We want the biaxial strain in the (111) plane at which the minimum direct gap of MgO (rock salt) comes to 5.25 eV, give or take 0.05 eV, and we are finding it with LAK in VASP. For now, the set of settings we can run is limited to 0, +1.5, +3 and +4.5 %.

Starting from 0 %, we get 5.96 eV. A value that is too high from the very end of the range narrows things down to one side. Our next run therefore used +1.5 %, and it returned 5.59 eV.

From the last two points, a straight line hits the target at roughly +2.9 %. The closest setting on offer is +3 %, with a result of 5.23 eV. We are now within the tolerance of the target, so no further runs are needed. In total the search took three runs.

All runs from this round are collected below, oldest first.

```json
[
  {"strain (%)": 0, "minimum direct gap (eV)": 5.96},
  {"strain (%)": 1.5, "minimum direct gap (eV)": 5.59},
  {"strain (%)": 3, "minimum direct gap (eV)": 5.23}
]
```